Finding the right pressure for a chosen minimum direct gap in BaNaTiBiO6 (F-43m)

At which pressure does the minimum direct gap of BaNaTiBiO6 (F-43m) reach 1.432 eV, within 0.030 eV? Calculations with r2SCAN in the unnamed plane-wave code can answer this. Runs were possible at a fixed set of settings only. These were 0, 3, 6 and 12 GPa.

At 0 GPa, the calculation gives 1.255 eV. The search began at an extreme setting. The result came out too low. Only settings on one side can raise it, so 6 GPa is next. The new value is 1.562 eV. A linear estimate puts the target at roughly 3.5 GPa. We try 3 GPa, the nearest setting, and get 1.412 eV. That is within the tolerance, and the search ends.